## How the biaxial strain in the (001) plane controls the density of Sr2ZnS3 (Pnma)

The question here is at which biaxial strain in the (001) plane the density of Sr2ZnS3 (Pnma) reaches 3.97 g/cm³, within 0.01 g/cm³, and we answer it with PET-OMAD-S calculations in UPET 0.3.1. Keep in mind, though, that runs are possible at -2.4, -1.2, 0, +1.2 and +2.4 % and nowhere in between.

The first run is at 0 %, and it comes out at 4.09 g/cm³. The value so far is too high, and since stretching a crystal usually lowers its density, the next setting to try is +2.4 %, which gives 3.97 g/cm³. That is within the tolerance of the target, so the search stops here.